Which of 12 crystals that contain titanium has a bulk modulus of 271 GPa, within 6 GPa? To answer this, the bulk modulus of one candidate after another is calculated with SevenNet-l3i5 in SevenNet. Earlier calculations provide the volume per atom for every candidate. These values are collected in the following table.

```
candidate,volume per atom (Å³)
ZrTiC2 (P4/nmm),11.7
Zr2TiSiO8 (Cmmm),11.3
Ba2HfTiO6 (Fm-3m),14.0
TiIrRu2Si4 (Pm),13.6
TiRh7 (Fm-3m),14.3
Ti3Co8W (R3m),12.2
Ba2TiTaO6 (Fm-3m),13.7
TiCrN2 (Pmm2),8.9
TiTaC2 (P4/mmm),10.8
Hf2TiC3 (Immm),11.8
TiAlCo8Mo2 (P3m1),12.1
Ba2TiMnO6 (Fm-3m),12.9
```

Previous work on crystals that contain titanium indicates that a larger volume per atom usually accompanies a lower bulk modulus. This relation helps decide which candidate to try next. We begin with TiCrN2, for which the calculation gives 312 GPa. As the result exceeds the target, we turn to a crystal with a larger volume per atom, namely TiTaC2 (10.8 Å³), which yields 292 GPa. A straight line through the last two results puts the target at a volume per atom of about 12.8 Å³. Of the crystals left, Ba2TiMnO6 comes nearest (12.9 Å³), and it gives 147 GPa. A straight line through the last two results puts the target at a volume per atom of about 11.1 Å³. Of the candidates left, Zr2TiSiO8 (11.3 Å³) comes nearest, and it gave 222 GPa. What the results and the search rule suggest is a crystal with a volume per atom from 10.8 Å³ to 11.3 Å³. No candidate that has not yet been tried lies in that interval. The search is therefore closed after four runs without a match, and the closest value reached was that of TiTaC2, at 292 GPa.